Among 11 crystals that contain bromine, the one with a minimum direct gap of 0.995 eV, within 0.100 eV, was sought. The minimum direct gap was calculated for one candidate at a time with PBEsol in the unnamed code. Values of the formation energy, obtained in earlier calculations, are available for all candidates and are listed below.

```
candidate             formation energy (eV/atom)
PdPtBr4 (Pc)                               −0.41
Ca2AuBrO2 (R-3m)                           −2.11
Cs3Rb3IBr2Cl3 (Cmm2)                       −1.88
CdBiBrO2 (P2_1/m)                          −1.20
Cs2Ag4IBrCl4 (Pm)                          −0.97
Cs2GePbBr6 (Fm-3m)                         −1.33
Cs2ZrBr6 (Fm-3m)                           −1.83
Cd2H2BrClO2 (P3m1)                         −1.11
RbBrO3 (R3m)                               −0.75
Ag2SeBr6 (Fm-3m)                           −0.08
Ba5Br8Cl2 (P4/n)                           −2.45
```

Earlier results for crystals that contain bromine show that those with a higher formation energy mostly have a smaller minimum direct gap. This relation was used to guide the choice of candidates. A value of 4.339 eV was obtained for the first candidate, Ba5Br8Cl2. Too high a result led to the choice of a crystal with a higher formation energy, namely PdPtBr4 (−0.41 eV/atom), which yielded 1.049 eV. This crystal was therefore identified as the one sought, after two runs.